### The density of crystals that contain cobalt and the search for a given value

I searched 10 crystals that contain cobalt for a density of 9.7 g/cm³, allowing 0.1 g/cm³. The calculations were made with EAM in LAMMPS, one candidate after another.

Each candidate's mean atomic mass, known in advance, is given below:

```
candidate,structure,mean atomic mass (u)
Co2Ni2PdPt,P3m1,89.5
Fe3Co3Pd,R3,64.4
Fe2Co2NiPt,Amm2,80.6
Fe8Co4NiPd3,Pmm2,66.3
CoAg,WC type,83.4
Ta4Co2WMo,P4/mmm,140.2
AlFe3Co4,Im-3m,53.8
FeCo7,Fmmm,58.5
CoCuAg2,Ama2,84.6
Co2Pd,Immm,74.8
```

Among crystals that contain cobalt, a higher mean atomic mass has mostly gone together with a higher density in earlier results, and this guided the search.

The first calculation, for FeCo7, gave 8.7 g/cm³. That is too low, so I took a crystal with a higher mean atomic mass next: Fe8Co4NiPd3, with a mean atomic mass of 66.3 u. It gave 9.0 g/cm³. From a linear estimate through the last two results, a mean atomic mass of about 84.5 u would be needed. The nearest candidate left was CoCuAg2, at 84.6 u, giving 9.6 g/cm³. This crystal is therefore the one sought, found after three runs.